Using MACE 0.3.16 with MACE-MPA-0, we calculate the density of 8 crystals that contain oxygen one at a time, until one reaches 4.776 g/cm³ within 0.070 g/cm³.

The table below lists the mean atomic mass of each candidate, which is already known.

```json
[
  {"candidate": "ZnCdO2", "structure": "Pmn2_1", "mean atomic mass (u)": 52.4},
  {"candidate": "BaSrZrSnO6", "structure": "P4/nmm", "mean atomic mass (u)": 53.1},
  {"candidate": "La2TiNiO6", "structure": "P4/mmm", "mean atomic mass (u)": 48.0},
  {"candidate": "Ti3SnPb2O9", "structure": "P4/mmm", "mean atomic mass (u)": 54.7},
  {"candidate": "NbAlO4", "structure": "Pnc2", "mean atomic mass (u)": 30.6},
  {"candidate": "LaTaGe2O6", "structure": "P4/mmm", "mean atomic mass (u)": 56.1},
  {"candidate": "BaSrZrVO6", "structure": "F-43m", "mean atomic mass (u)": 46.3},
  {"candidate": "La2SiGeO7", "structure": "Cm", "mean atomic mass (u)": 44.6}
]
```

Earlier results for crystals that contain oxygen show that those with a higher mean atomic mass mostly have a higher density. This guides the choice of candidates. We start with BaSrZrSnO6, which gives 5.998 g/cm³. With the result too high, we turn to BaSrZrVO6, which has a lower mean atomic mass (46.3 u). Result: 5.618 g/cm³. The linear estimate from the last two results is a mean atomic mass of about 31.2 u. NbAlO4, with 30.6 u, is nearest among those left and gives 4.842 g/cm³. That matches the target of 4.776 g/cm³, and the search among crystals stops here.